Selection of a crystal with a given maximum zone-centre phonon frequency without LO shift from a set of crystals with the Heusler structure

The task is to identify which of 10 crystals with the Heusler structure has a maximum zone-centre phonon frequency without LO shift of 111.1 cm⁻¹ within 10.0 cm⁻¹. Candidates are calculated one after another with WC, using SIESTA 5.4.2. Earlier calculations provide the mean nearest-neighbour distance of every candidate, as summarised in the table below.

```
candidate  mean nearest-neighbour distance (Å)
Mg2CdAg                                   2.91
MnTlNi2                                   2.61
LiPdSn2                                   2.91
LiAl2Pd                                   2.63
NaHg2Bi                                   3.17
Cs2IBr                                    3.78
LaInCu2                                   2.93
Cs2BrCl                                   3.59
V2RuMo                                    2.61
LiGa2Pd                                   2.65
```

The choice of the next candidate was guided by earlier results for crystals with the Heusler structure, according to which the maximum zone-centre phonon frequency without LO shift mostly falls as the mean nearest-neighbour distance rises.

The first candidate is Mg2CdAg, for which a maximum zone-centre phonon frequency without LO shift of 246.9 cm⁻¹ is obtained. Since the value is too high, the search moves to a larger mean nearest-neighbour distance. For NaHg2Bi, with 3.17 Å, 164.3 cm⁻¹ is obtained. This result is too high, so a crystal with a larger mean nearest-neighbour distance is taken next: Cs2BrCl, with a mean nearest-neighbour distance of 3.59 Å. It gives 99.5 cm⁻¹. The search for a crystal with 111.1 cm⁻¹ was ended after three runs. The results indicate that such a crystal should have a mean nearest-neighbour distance between 3.17 Å and 3.59 Å, yet the untried candidates all lie outside this range. The closest result is that of Cs2BrCl, 99.5 cm⁻¹.